Using PBEsol in Quantum ESPRESSO 7.5, we searched for the shear strain between [1-100] and [11-20] at which CoPtO2 (R-3m) has a Fermi velocity of 6.59 ×10⁵ m/s, within 0.02 ×10⁵ m/s. Only 0, +1.5, +3 and +4.5 % are available as settings for the runs.

Starting at 0 %, we obtain 6.68 ×10⁵ m/s. The first run, at one end of the range of settings, gave a value above the target. All remaining settings lay on one side of it. We therefore ran +1.5 % next, which gave 6.58 ×10⁵ m/s. This meets the target within the tolerance. The search required two runs. The exact value of 6.59 ×10⁵ m/s corresponds to about +1.35 %, interpolated between the runs.